# Screening crystals that contain indium for a target density

The aim is to find, among 12 crystals that contain indium, a crystal whose density is 5.4 g/cm³ to within 0.1 g/cm³. Candidates are calculated one after another using r2SCAN in the unnamed code.

Each candidate is listed below together with its known mean atomic mass.

```
candidate,structure,mean atomic mass (u)
In4Sb3As,P-4m2,112.4
Ga3InAs4,P-4m2,78.0
Ga3InP4,P-43m,56.0
In3As,Cu3Au type,104.8
In3P2N,P3m1,70.1
In2AsN,P3m1,79.6
In3BAs4,Cm,81.9
Al2InN3,P3m1,35.1
GaIn3P4,Amm2,67.3
InSb3,Cu3Au type,120.0
GaIn3P4,P-43m,67.3
In3Se,Cu3Au type,105.9
```

Earlier results for crystals that contain indium show that those with a higher mean atomic mass mostly also have a higher density. This relation guides the choice of the next candidate. For the first candidate, In3As, the density comes out as 7.0 g/cm³. Being too high, the last result points to a lower mean atomic mass. GaIn3P4 (Amm2), with 67.3 u, is calculated next and gives 4.6 g/cm³. From the last two results, a straight line indicates a mean atomic mass of roughly 79.8 u. In2AsN, whose mean atomic mass of 79.6 u is nearest among those left, gives 6.2 g/cm³. A linear estimate places the target at a mean atomic mass of about 73.5 u. The closest remaining choice, In3P2N with 70.1 u, returns 5.2 g/cm³. Being too low, the last result points to a higher mean atomic mass. Ga3InAs4, with 78.0 u, is calculated next and gives 5.4 g/cm³. This crystal therefore meets the requirement, and the search concludes after five runs.